This search concerned the biaxial strain in the (100) plane needed for TaW3O8 (Pmmm) to reach a density of 10.95 g/cm³, within 0.01 g/cm³. The density was calculated with PBEsol, using SIESTA. Only the settings -2.25, -1.5, -0.75 and 0 % were available for the runs.

The search began at 0 %, which gave 10.69 g/cm³. The result up to this point had been too low. As stretching a crystal usually lowers its density, -1.5 % lay on the side that should correct this, and it gave 10.87 g/cm³.

Drawing a straight line through the last two results placed the target near -2.17 %. The closest setting available was -2.25 %, and it gave 10.95 g/cm³. That value was close enough to 10.95 g/cm³, and no further runs were made. In total the search took three runs.